Here is how I found the pressure at which Ag2Pd (Immm) has a lattice parameter b of 3.9574 Å, to within 0.0050 Å. All runs were done with PBE in SIESTA. Runs are possible only at 0, 3, 6 and 9 GPa, so that is the set of settings to choose from.

My starting point was 0 GPa, and the result there was 4.0509 Å. Since the value was too high and pressure usually shortens the lattice parameters, the sensible next step was 6 GPa. It gave 3.9822 Å. From a linear estimate based on the last two runs, the target should lie near 8.2 GPa, so I went to the nearest available setting, 9 GPa, and got 3.9601 Å. Since this lies within the tolerance, the search was complete after three runs.